Goal: find the biaxial strain in the (001) plane at which the volume per atom of NiCu2Ag (P2) reaches 13.83 Å³, within 0.03 Å³. Calculated with SevenNet-0 in SevenNet. Settings are limited to 0, +1.5, +3 and +4.5 %. Other values cannot be run.

First calculation at 0 % gives 13.16 Å³. +1.5 % is next, because stretching a crystal usually gives it more volume and the value so far is too low. It gives 13.39 Å³. By a straight line through the last two points, the target lies at about +4.4 %. The run at +4.5 %, the closest setting available, gives 13.84 Å³. This meets the target of 13.83 Å³. Done after three runs.